## A search of crystals that contain nitrogen for a given effective electron mass

This experiment searches 10 crystals that contain nitrogen for an effective electron mass of 0.07 mₑ, allowing 0.01 mₑ either way. Each candidate is calculated separately with optB88-vdW, using VASP 6.6.1. All calculations start from structures that were relaxed earlier with r2SCAN. Earlier calculations give the band gap for every candidate, as the following table shows.

```
candidate,band gap (eV)
Al2PN (Cm),0.7
Ga3In2N5 (I-4m2),0.5
Si3Ge2SnN8 (Pm),2.6
LiH2N (I-4),3.4
AlIn3N4 (Pm),0.4
Al3B5N8 (Cm),3.5
AlIn2N3 (Immm),1.0
Sc2AlGaN4 (P3m1),2.7
Sc2AlN3 (Immm),0.5
NaAuC2N2 (R-3),1.5
```

The choice of candidates is guided by a trend seen in earlier results for crystals that contain nitrogen: where the band gap is larger, the effective electron mass is mostly larger as well. The first candidate is Al2PN, with an effective electron mass of 0.29 mₑ. The result lies above the target, which points to a smaller band gap. The next candidate is AlIn3N4, with 0.4 eV, and it gives 0.08 mₑ. The deviation is within the tolerance. The crystal sought has therefore been found after two runs.